## Finding a crystal with a specified effective electron mass among crystals of space group R3m

Among 9 crystals of space group R3m, one with an effective electron mass of 0.06 mₑ (within 0.01 mₑ) is sought. Candidates are calculated one after the other with PBEsol in VASP. The following table lists the previously calculated band gap of each candidate.

| candidate | band gap (eV) |
|---|---|
| LiInS2 | 1.7 |
| ScGaN2 | 2.2 |
| AlGa4As4P | 0.8 |
| Cd3PbSe4 | 0.9 |
| BaSr2Nb2O8 | 4.3 |
| InBN2 | 0.8 |
| Mg4TeSe3 | 1.5 |
| BaSrBrN | 1.5 |
| LiSbSeO | 1.3 |

Previous results on crystals of space group R3m were used as a guide. For these, a larger band gap has mostly been accompanied by a larger effective electron mass. BaSrBrN was calculated first and gives 0.57 mₑ. As the result is above the target, AlGa4As4P was chosen next for its smaller band gap (0.8 eV). This gives 0.06 mₑ. The search therefore stops here, since this is the crystal that was sought.